**Finding the pressure for a target lattice parameter b in Y3TaO7 (Cmcm)**

The question is at which pressure the lattice parameter b of Y3TaO7 (Cmcm) reaches 10.3566 Å, within 0.0100 Å. Calculations with PBEsol in VASP answer it. The only settings that can be computed are 0, 4, 8 and 16 GPa.

The first setting tried is 8 GPa. The calculation gives 10.2921 Å.

The current value is too low. From physics, pressure usually shortens the lattice parameters. The search therefore moves to 0 GPa. This run gives 10.4330 Å.

Drawing a straight line through the last two results gives about 4.3 GPa for the target. The nearest setting available is 4 GPa. It yields 10.3591 Å.

This is within the tolerance of the target. The search stops here.

The runs described above are summarized in the next table. Their order is the order in which they were made.

```
pressure (GPa)    b (Å)
8               10.2921
0               10.4330
4               10.3591
```